This report covers a search for the share of Al replaced by Pb that gives Al2GaAsP2 (I-4m2) a distance to the site's neighbours of 2.7197 Å within 0.0020 Å, based on r2SCAN calculations in the unnamed plane-wave code. Runs can only be made at the following settings: 0, 5.56, 10 and 25 %.

Run 1 at 10 %: 2.7144 Å.
Below target. A run at 25 % is added to determine the direction and returns 2.7201 Å.
This agrees with the target within tolerance, which ends the search.